### Finding the pressure at which Ga3AlAs4 (P-43m) has the desired mean nearest-neighbour distance

This search concerns Ga3AlAs4 (P-43m): which pressure brings its mean nearest-neighbour distance to 2.464 Å, within 0.003 Å? Each run is a calculation with PBE in CP2K 2026.2. Runs can be carried out at the following settings only: 0, 2, 4 and 6 GPa.

Starting at 0 GPa, the result is 2.490 Å.

As pressure usually brings the atoms closer together, and the present result is too high, the setting 4 GPa lies on the appropriate side. Its run gives 2.444 Å.

The last two runs, joined by a straight line, point to about 2.3 GPa. At 2 GPa, the nearest setting available, the result is 2.466 Å.

This value meets the tolerance, and no further runs are needed.